### Search among crystals that contain zinc for a set maximum zone-centre phonon frequency without LO shift

Task: find which of 13 crystals that contain zinc has a maximum zone-centre phonon frequency without LO shift of 181.97 cm⁻¹, within 10.00 cm⁻¹. The maximum zone-centre phonon frequency without LO shift is calculated for one candidate at a time, with PBEsol in the unnamed plane-wave code.

Candidates and their known mean atomic mass:

```
candidate	structure	mean atomic mass (u)
ZnCdTe2	Pmn2_1	108.25
LaZnAuBi2	P3m1	163.84
ScZnCu	Cmcm	57.96
ZnCu2SiSe2S2	C2	55.33
ZnCd3Se4	P3m1	89.81
Zn2HgS3	I2_12_12_1	71.25
ZnAu	CsCl type	131.18
ZnCu2GeTe4	I-42m	96.94
ZnBeTe2	Pmc2_1	82.40
ZnSnSbP	I2_12_12_1	84.21
MgZnCd2S4	Pm	55.34
Ba2ZnWO6	Fm-3m	61.99
Mg2ZnCd2S5	Imm2	49.91
```

Guide for the choice: among crystals that contain zinc, a higher mean atomic mass has mostly come with a lower maximum zone-centre phonon frequency without LO shift in earlier results.

Start: ZnCd3Se4, with a maximum zone-centre phonon frequency without LO shift of 219.22 cm⁻¹.

Too high. We choose ZnCdTe2, with a higher mean atomic mass of 108.25 u. It gives 177.55 cm⁻¹.

ZnCdTe2 meets the target with 177.55 cm⁻¹. The search took two runs.